I sought the isotropic strain at which the shortest interatomic distance of SiC (P6_3mc) comes to 1.836 Å with a tolerance of 0.003 Å, running PBE calculations in the unnamed plane-wave code at several settings. Calculations are available only at the following settings: -3, -2.25, -1.5, -0.75 and 0 %.

At 0 %, the starting point, the result is 1.893 Å. The search has so far produced a value that is too high. As stretching the lattice lengthens the bonds, the setting to try next is -0.75 %. Its result is 1.879 Å. From the last two runs, a linear estimate puts the target at roughly -3.05 %. At -3 %, the nearest available setting, the result is 1.836 Å. That is close enough to 1.836 Å, and the search is complete.